This experiment searches 11 crystals that contain sulfur for a density of 7.378 g/cm³, allowing 0.100 g/cm³ either way. Each candidate is calculated separately with PBE, using VASP.

Known values of the mean atomic mass for the candidates are as follows.

| candidate | mean atomic mass (u) |
|---|---|
| Y2NbTe2S (P-3m1) | 93.0 |
| NaInS2 (R-3m) | 50.5 |
| ZnPb4Te3S2 (Cm) | 134.1 |
| Ta3Fe3S8 (R-3m) | 69.1 |
| Hg6Te5S (Cm) | 156.1 |
| Sn2PbSeS2 (Cmcm) | 98.0 |
| Pb6SeS5 (C2/m) | 123.5 |
| Cs2TaBiS6 (Fm-3m) | 84.8 |
| CdCuSeS (Pmm2) | 71.7 |
| Zn2Cd2SeS3 (Pmm2) | 66.3 |
| YbS (rock salt) | 102.6 |

For crystals that contain sulfur, earlier results suggest that the mean atomic mass and the density mostly rise together. Candidates with a higher mean atomic mass are therefore expected to have a higher density. Starting with Sn2PbSeS2, the calculated density is 6.123 g/cm³. The value is too low. We move to a higher mean atomic mass and take ZnPb4Te3S2 (134.1 u), which gives 6.796 g/cm³. The value is too low, so the search turns to a higher mean atomic mass: Hg6Te5S, at 156.1 u, gives 7.369 g/cm³. The deviation is within the tolerance. The crystal sought has therefore been found after three runs.